Task: find the biaxial strain in the (0001) plane at which the volume per atom of Si3C (R3m) reaches 14.19 Å³, within 0.05 Å³. Calculations use MACE-MPA-0 in MACE. We can run at -2.4, -1.2, 0, +1.2 and +2.4 % and at no other setting.

Start at 0 %. Result: 14.67 Å³. Current result: too high. From physics, stretching a crystal usually gives it more volume. So the search moves to −1.2 %. Result: 14.44 Å³.

The last two points, joined by a straight line, hit the target near −2.5 %. Next run: −2.4 %. Result: 14.22 Å³. This falls within the tolerance, and the search is done.